The aim is to identify one of 14 crystals of space group P3m1 with a mean nearest-neighbour distance of 2.22 Å, accurate to 0.02 Å, and PBE calculations in VASP are carried out candidate by candidate. Each candidate's mean atomic mass, known from the outset, is collected in the table that follows.

```json
[
  {"candidate": "HfTa3P2C2", "mean atomic mass (u)": 101},
  {"candidate": "Cu2Au4Pd3Sb3", "mean atomic mass (u)": 133},
  {"candidate": "In3B3Sb5As", "mean atomic mass (u)": 88},
  {"candidate": "AlGa5Sb3As3", "mean atomic mass (u)": 80},
  {"candidate": "Cd2PbSeS2", "mean atomic mass (u)": 96},
  {"candidate": "In2SbN", "mean atomic mass (u)": 91},
  {"candidate": "Al3AsPN", "mean atomic mass (u)": 33},
  {"candidate": "MgZn2Te2Se", "mean atomic mass (u)": 82},
  {"candidate": "Sc3AlIn2N6", "mean atomic mass (u)": 40},
  {"candidate": "Cu2AsCl", "mean atomic mass (u)": 59},
  {"candidate": "CoNiPI", "mean atomic mass (u)": 69},
  {"candidate": "Si2Ge2SnC", "mean atomic mass (u)": 55},
  {"candidate": "InCuAg2", "mean atomic mass (u)": 99},
  {"candidate": "Fe2Co7Pd", "mean atomic mass (u)": 63}
]
```

Since earlier results for crystals of space group P3m1 show that those with a higher mean atomic mass mostly have a larger mean nearest-neighbour distance, the mean atomic mass of each candidate offered a guide to where its mean nearest-neighbour distance would lie. The first candidate is AlGa5Sb3As3, whose mean nearest-neighbour distance comes out as 2.55 Å. Too high a result leads next to Sc3AlIn2N6, whose mean atomic mass of 40 u is lower, and the calculation gives 2.07 Å. On a linear estimate from the two latest results, the target corresponds to a mean atomic mass of roughly 53 u, so Si2Ge2SnC (55 u), the closest of those left, is calculated next and yields 2.23 Å. As this result meets the target within the tolerance, this crystal is the one being looked for, and the search was complete after three runs.